Calculations with rev-vdW-DF2, carried out in VASP 6.6.1, are used to find the share of Pb replaced by Mg that brings the mean nearest-neighbour distance of PbO (P4/nmm) to 2.11 Å, within 0.02 Å. Of all possible settings, only 0, 25, 50, 75 and 100 % are covered by calculations.

Starting at 25 % yields 2.14 Å. The result exceeds the target. To find the direction, a second run follows at 75 % and yields 2.04 Å. A straight line through the last two runs reaches the target at about 40 %. The nearest available setting is 50 %, which gives 2.10 Å. 50 % is the answer: it gives 2.10 Å, close enough to 2.11 Å, after three runs.